**Finding the share of Ga replaced by Al that gives Ga8SbP7 (Cm) a wanted band gap**

For Ga8SbP7 (Cm), we look for the share of Ga replaced by Al that brings the band gap to 1.15 eV, within 0.03 eV. Each setting is calculated with HSE06@PBE, using GPAW 26.7.0. All structures used here come from an earlier relaxation with PBE. The available settings are 0, 12.5, 62.5, 75 and 100 %. Runs at other values are not possible.

A first calculation at 100 % gives 1.47 eV. First run: extreme setting, value too high. Only the settings on one side remain, so 75 % comes next. Result: 1.25 eV.

The linear estimate from the last two runs is about 64 %. The nearest setting that can be used is 62.5 %. It gives 1.14 eV. Since this lies within the tolerance, the setting is accepted and the search ends.